Among 9 films that contain cadmium, the one with an ionisation energy of 4.06 eV, within 0.03 eV, was sought. The ionisation energy was calculated for one candidate at a time with revTPSS in VASP 6.6.1. Relaxation of the crystal structures had been carried out with PBEsol before these calculations. The band gap of each candidate, as known from earlier calculations, is listed in the following table.

\begin{tabular}{lrrr}
\hline
candidate & crystal structure & film & band gap (eV) \\
\hline
Cd3Te2S(10-10) & – & 12 Å, S at the surface & 1.290 \\
ZnBe3Cd2Te3Se3(10-10) & P31m & 18.3 Å & 1.796 \\
SrCdF4(11-20) & R-3m & 7.9 Å & 4.332 \\
BaCdTe2(110) & – & 10 Å, Cd at the surface & 0.484 \\
CdHgTeSe(11-20) & R3m & 8.9 Å & 1.161 \\
CdTe(110) & zinc blende & 13.8 Å & 1.481 \\
Zn3Cd2Se2S3(11-20) & R3m & 6.0 Å & 2.331 \\
SrCd2As2(0001) & P-3m1 & 22.0 Å & 0.398 \\
CdS(10-10) & wurtzite & 14.3 Å & 1.552 \\
\hline
\end{tabular}

For films that contain cadmium, earlier results indicate that the ionisation energy is mostly higher where the band gap is larger. This was taken into account when the candidates were chosen.

A value of 5.92 eV was obtained for the first candidate, CdS(10-10). This result is too high, so a candidate with a smaller band gap was taken next: SrCd2As2(0001), with a band gap of 0.398 eV. It gave 4.05 eV. The result matches the target of 4.06 eV, and the search among the crystals was ended.